This part of the work searches over share of Ta replaced by Nb for TiTaC2 (P2/m) until its density matches 9.9 g/cm³ to within 0.2 g/cm³, using r2SCAN calculations in GPAW. The available settings are 0, 33.3, 66.7 and 100 %, and nothing in between can be run.

First up is the run at 33.3 %, which gives 8.7 g/cm³. That is too low, and one run doesn't tell us which way to go, so we tried 100 % next. It gives 6.4 g/cm³. The last step took us further from the target, so we tried 0 % on the opposite side. The result is 9.8 g/cm³. This meets the target of 9.9 g/cm³ within the tolerance, and the search is finished.